**A crystal among single layers that contain oxygen with the target electron affinity**

My goal was to find, among 11 single layers that contain oxygen, one whose electron affinity comes to 2.97 eV within 0.20 eV. I ran optB88-vdW calculations in SIESTA 5.4.2 for one candidate at a time.

For each candidate, the band gap is known from calculations done before:

| candidate | band gap (eV) |
|---|---|
| CaCdH4O4 | 3.086 |
| CaMgH4O4 | 3.958 |
| Tl2O | 1.117 |
| CaHgH4O4 | 2.147 |
| CaZnH4O4 | 3.345 |
| SnO | 2.452 |
| MoO3 | 1.490 |
| ZrHfO4 | 4.351 |
| SnO2 | 2.407 |
| ZrSnO4 | 2.280 |
| Zr2HfSnO8 | 2.345 |

From what we already know about single layers that contain oxygen, a smaller electron affinity usually comes with a larger band gap. That guided the next pick.

First up was SnO2, at 6.06 eV. The result exceeded the target, and a candidate with a larger band gap was chosen, CaMgH4O4 at 3.958 eV. This gave 1.02 eV. Joining the last two results with a straight line, I expected the target at a band gap of roughly 3.358 eV. So I took CaZnH4O4 (3.345 eV) and got 1.38 eV. As the last result was too low, the search moved to a smaller band gap and took SnO (2.452 eV), giving 2.96 eV. So this is the crystal I was looking for, and I stopped after four runs.